## Strain along a shortest lattice vector under uniaxial stress and the band gap of Hf2Se3S (single layer)

At which strain along a shortest lattice vector under uniaxial stress does the band gap of Hf2Se3S (single layer) reach 0.525 eV, within 0.004 eV? Calculations with PBEsol in VASP answer this. We can compute results at -1.6, -0.8, 0, +0.8 and +1.6 %, and at no other setting.

A first run at 0 % gives 0.458 eV. This value is too low. With only one run, the direction is open. A second run at +1.6 % gives 0.526 eV. The value falls within the tolerance. The search took two runs in all. An interpolation between the runs gives about +1.576 % for exactly 0.525 eV.